The search covers 12 crystals of three elements. The goal is a minimum direct gap of 2.973 eV, within 0.200 eV. One by one, candidates get a GLLB-SC calculation in GPAW. The structures themselves were not relaxed here. That was done before, with PBEsol. Here are the candidates with their mean atomic mass, which is already known.

| candidate | structure | mean atomic mass (u) |
|---|---|---|
| Ru3OsAs8 | C2/m | 91.07 |
| SiGeO4 | P6_3mc | 27.45 |
| GaInN2 | Pmc2_1 | 53.14 |
| Be2HgS3 | P3m1 | 52.47 |
| HfSiO4 | P2 | 45.10 |
| Si4GeSn | Imm2 | 50.61 |
| HfTi3O8 | P-4m2 | 37.51 |
| KNbO3 | Pm | 36.00 |
| Ga3AlN4 | Pm | 36.52 |
| Zn2TeSe | P2 | 84.33 |
| Zn2SeS | Pmc2_1 | 60.45 |
| Cs2HgCl4 | P2_1 | 86.89 |

A rule of thumb guides the next pick. In earlier results for crystals of three elements, those with a higher mean atomic mass mostly have a smaller minimum direct gap. Zn2TeSe comes first. It gives 0.973 eV. Too low. Zn2SeS has a lower mean atomic mass, namely 60.45 u, so it comes next. It gives 2.977 eV. This crystal is the one that was sought, and the search stops.